Let's find which biaxial strain in the (001) plane brings the mean nearest-neighbour distance of CoNiSi4 (P4/mmm) to 2.336 Å, within 0.001 Å. The calculations use PBE in GPAW 26.7.0. Runs exist for 0, +0.5, +1 and +1.5 %. Those are the only settings we can pick from.

Starting at 0 %, the result is 2.328 Å. The value so far is too low. We know that stretching a crystal usually moves its atoms apart, so the next setting should lie on the side that corrects this. That points to +1 %, which gives 2.336 Å. So the result falls within the tolerance, and the search is finished after two runs.